Among 9 crystals of space group Imm2, the search looks for a band gap of 1.9 eV, within 0.1 eV. Each candidate is calculated in turn with G0W0@PBE in VASP 6.6.1. Structural relaxation used a different method, PBE. Already available for all candidates is the mean atomic mass:

```
candidate    mean atomic mass (u)
AlGa2P2N                       40
Ga3SbP2                        65
AlGaInP3                       51
YAlGaN3                        38
Ga3AsP2                        58
AlGaInN3                       42
AlGaInAs3                      73
Zr2HfNi3Sn3                    99
ScAlGaN3                       31
```

Guide for crystals of space group Imm2, from earlier results: a higher mean atomic mass mostly comes with a smaller band gap.

For Zr2HfNi3Sn3, the first candidate, the result is 0.8 eV.

Too low. Next comes Ga3SbP2, with a lower mean atomic mass of 65 u, giving 1.2 eV.

Below the target. A lower mean atomic mass is tried with AlGaInN3 (42 u), which gives 1.9 eV.

With this result the search is complete: this crystal meets 1.9 eV.